Target: a density of states near the Fermi level of 0.520 states/eV per atom for NiSb2 (Pnnm), within 0.002 states/eV per atom. Parameter: thickness of a film with (010) faces. Method: r2SCAN in VASP 6.6.1. The crystal structures had been relaxed with PBE before these calculations. Only the settings 6.4, 9.5, 12.7 and 15.9 Å can be run.

A first calculation at 12.7 Å yields 0.514 states/eV per atom. This is below the target. Since one run does not show which direction to take, a second run is made at 9.5 Å. It gives 0.520 states/eV per atom. This is within the tolerance, and the search ends.